Following the density of BaYCu2O5 (P4/mmm) as the biaxial strain in the (001) plane changes, up to the target value

Using r2SCAN in VASP, we look for the biaxial strain in the (001) plane that brings the density of BaYCu2O5 (P4/mmm) to 6.584 g/cm³, within 0.007 g/cm³. We're limited here, because the only settings available for a run are -2.25, -1.5, -0.75 and 0 %.

We start at −2.25 %, which gives 6.627 g/cm³. What we have so far is too high. Physics helps here: stretching a crystal usually lowers its density. Following that, the next setting is −1.5 %, and it gives 6.580 g/cm³.

This lands close enough to 6.584 g/cm³, so we are done after two runs. Exactly 6.584 g/cm³ would come at about −1.564 %, interpolating between the runs.